Which of the crystals of space group I4/mmm has the density we need

Among 12 crystals of space group I4/mmm, the aim was to find one whose density is 5.999 g/cm³, give or take 0.500 g/cm³. Each candidate was calculated in turn with PBEsol, using the unnamed code. We already have the mean atomic mass for all of them, as listed here.

```
candidate,mean atomic mass (u)
Ta3W2,182
V2In,72
Al12NiAgRh2,44
HoIr2Sn2,157
BaSrZrSnO6,53
YAu2,161
BaMoSb2,119
In2NiH4,42
LuPt2Si2,124
Co2NiPt5,144
BaAg2Ge2,100
Ni3PtSi4Ge4,65
```

I chose candidates with one trend in mind: in earlier results for crystals of space group I4/mmm, those with a higher mean atomic mass tend to have a higher density.

1. First up was Ni3PtSi4Ge4, at 7.210 g/cm³.
2. Being above the target, this pointed towards a lower mean atomic mass, so I took BaSrZrSnO6 next, with a mean atomic mass of 53 u, and got 6.286 g/cm³.

So this is the crystal in question, and the search ended after two runs.